The question is which of 11 crystals of space group Cm has a longitudinal speed of sound of 3.161 km/s, within 0.060 km/s. The longitudinal speed of sound is calculated with Stillinger-Weber in LAMMPS, one candidate at a time. Here are the mean nearest-neighbour distances of the candidates, taken from calculations done before:

| candidate | mean nearest-neighbour distance (Å) |
|---|---|
| Zn3CdTeSe2S | 2.464 |
| ZnCd4Te2Se2S | 2.572 |
| Zn4Cd2Te3S3 | 2.474 |
| Hg4TeS3 | 2.568 |
| Zn4TeSeS2 | 2.413 |
| Hg2SeS | 2.562 |
| Hg4Se3S | 2.585 |
| ZnCd4HgS6 | 2.466 |
| Zn2CdHg2Te5 | 2.705 |
| ZnCdHg2Te4 | 2.729 |
| Zn2Cd9HgS12 | 2.460 |

For crystals of space group Cm, previous results suggest that the mean nearest-neighbour distance and the longitudinal speed of sound tend to move in opposite directions. So a candidate with a larger mean nearest-neighbour distance is likely to have a lower longitudinal speed of sound. The first candidate is Zn4TeSeS2, and its longitudinal speed of sound comes out at 5.247 km/s. Too high. A larger mean nearest-neighbour distance should help, so Zn2CdHg2Te5 is next, with a mean nearest-neighbour distance of 2.705 Å, and it gives 3.230 km/s. Drawing a straight line through the last two points, the target sits near a mean nearest-neighbour distance of 2.715 Å. The closest remaining crystal is ZnCdHg2Te4, at 2.729 Å, which gives 3.119 km/s. So this crystal is the one, found after three runs.